Tuning the lattice parameter b of Al2Sn (Immm) by pressure

Runs with PET-OMAD-S in UPET 0.3.1 are used to pin down the pressure at which the lattice parameter b of Al2Sn (Immm) equals 3.896 Å, to within 0.003 Å. For reference, the available settings are 0, 1, 2, 3 and 4 GPa, and no others.

A first calculation at 0 GPa comes out at 3.934 Å.

Current result too high. Physically, pressure usually shortens the lattice parameters. That points towards 1 GPa, which returns 3.918 Å.

On a straight line through the last two results, the target would lie at about 2.4 GPa. The nearest setting to hand is 2 GPa. It gives 3.902 Å.

The value moved towards the target without reaching it, so we go further, to 3 GPa, and get 3.887 Å.

Neither 2 GPa nor 3 GPa is close enough, although 3.896 Å lies between their results and no setting exists in between. The nearer of the two is 2 GPa, at 3.902 Å. A linear estimate gives roughly 2.4 GPa for the target.